The pressure at which the lattice parameter c of Na2SeO (P-6m2) reaches 9.527 Å, within 0.050 Å, is sought. It is determined by calculations with PBE in VASP. Calculations are available only at the settings 0, 2.5, 5 and 10 GPa.

A first calculation is made at 0 GPa, with the result 9.870 Å. Because pressure usually shortens the lattice parameters, a value that is too high indicates on which side the search should continue. Accordingly, 2.5 GPa is tried next, and 9.529 Å is obtained. With this result inside the tolerance, the search is complete after two runs.